# Crystals that contain iridium: screening by mean nearest-neighbour distance

Target: a mean nearest-neighbour distance of 2.361 Å (within 0.020 Å) among 15 crystals that contain iridium. Candidates are calculated one at a time with PBEsol using Quantum ESPRESSO 7.5.

For every candidate the mean atomic mass is available beforehand:

```
candidate,mean atomic mass (u)
Al3RhIr2 (P4/mmm),94.72
Al3Ir (P-6m2),68.29
Ir3Mo7 (P3m1),124.83
ScAlIr2 (P4/mmm),114.09
NiIrSi4 (P4/mmm),60.54
Al3CuIr (P3m1),67.34
Ti4FeNiIr2 (R-3m),86.31
NiIr3 (Cu3Au type),158.84
La2In8Ir (P4/mmm),126.24
SrIr2 (cubic Laves),157.35
TiIrO4 (Cmmm),50.68
Al2Ir (P-62m),82.06
LaIr2 (cubic Laves),174.45
IrRu5WMo (Amm2),122.17
AlPd2Ir2As (P4mm),116.53
```

The candidates are crystals that contain iridium. Earlier results for crystals that contain iridium indicate that a higher mean atomic mass mostly comes with a larger mean nearest-neighbour distance, and this guides which candidate is tried.

1. Ti4FeNiIr2 comes first and gives 2.603 Å.
2. The next candidate, TiIrO4, has a lower mean atomic mass of 50.68 u and gives 1.969 Å.
3. Linear estimate: a mean atomic mass of about 72.71 u. The nearest remaining candidate, Al3Ir (68.29 u), gives 2.621 Å.
4. Drawing a straight line through the last two results gives a mean atomic mass near 61.27 u. NiIrSi4, with 60.54 u, is the closest left and gives 2.368 Å.

This crystal is the one sought, and the search ends after four runs.